Calculations with PBE+D3(BJ) in the unnamed plane-wave code determine at which pressure the lattice parameter a of Mo2TeSe2S (P3m1) reaches 3.232 Å within 0.004 Å. Calculations are available only at 0, 2, 4, 6 and 8 GPa.

At 0 GPa, the first run yields 3.296 Å. As pressure usually shortens the lattice parameters and the result so far is too high, the search moves to 4 GPa, giving 3.253 Å. A linear estimate from the last two runs puts the target at about 6.0 GPa. The nearest setting available is 6 GPa, which gives 3.234 Å. The target is met at 6 GPa, with 3.234 Å, after three runs.